Which of 9 crystals of space group P4mm that contain copper has an elastic constant C11 of 226.78 GPa, within 9.00 GPa? Each candidate is calculated in turn. The calculations use PBEsol in VASP 6.6.1. Earlier calculations give the formation energy of each candidate. The table lists them.

```
candidate,formation energy (eV/atom)
TaAlCoCu,-0.27
NbCuPtRu,-0.30
CuAgIrRu,0.15
AlCuIrRu,-0.17
Li2Cu2TeSe,-0.59
TiAlCoCu,-0.37
NaLiCu2Se2,-0.62
Ti2CuAu,-0.32
Ti2CuAg,-0.09
```

Among crystals of space group P4mm that contain copper, a higher formation energy mostly goes with a higher elastic constant C11. Earlier results show this. The choice of candidate follows from it. The search starts with AlCuIrRu. The result is 344.99 GPa. The result is above the target. So a crystal with a lower formation energy comes next: TiAlCoCu, at -0.37 eV/atom. It yields 225.83 GPa. This is the crystal sought. The search is complete.